We search 14 crystals of space group C2/m for a volume per atom of 31.181 Å³, allowing a tolerance of 0.800 Å³. Each candidate is treated individually with SIESTA 5.4.2 at the vdW-DF-cx level.

Known values of mean atomic mass for the candidates are given below.

```
candidate   mean atomic mass (u)
As2Te3                    106.53
Hg2Pb3S5                  118.31
Ta2PdS6                    73.41
In3Cu5O4                   60.52
HfNb3N4                    64.15
In2Ge2O7                   44.26
GaCuI4                    106.81
YAgW2O8                    57.70
ZrTa2C3                    81.53
Ba3CdFe2O6                 61.01
InTe                      121.21
GeSnO3                     47.87
GaIn2Sb2As                102.97
MoP2                       52.63
```

Among crystals of space group C2/m, previous calculations indicate that a higher mean atomic mass generally accompanies a larger volume per atom, and the selection is made accordingly. Calculation of the volume per atom of GaIn2Sb2As, the first candidate, gives 25.198 Å³. The value lies below the target. The next candidate, InTe, has a higher mean atomic mass of 121.21 u and gives 31.190 Å³. Accordingly, this is the crystal in question, and the search ends here.